**TlAuPd2 (P4_2/mmc): steering its volume per atom with the pressure**

At which pressure does the volume per atom of TlAuPd2 (P4_2/mmc) reach 17.4 Å³, to within 0.1 Å³? Calculations with MACE-MPA-0 in MACE answer the question. The available runs cover 0, 2, 4 and 6 GPa and nothing in between.

At 0 GPa, the first calculation yields 17.9 Å³.

It is known that pressure lowers the volume per atom. With the current value too high, the search moves to 4 GPa and obtains 17.4 Å³. The value meets the target of 17.4 Å³ within the tolerance. The search is complete after two runs.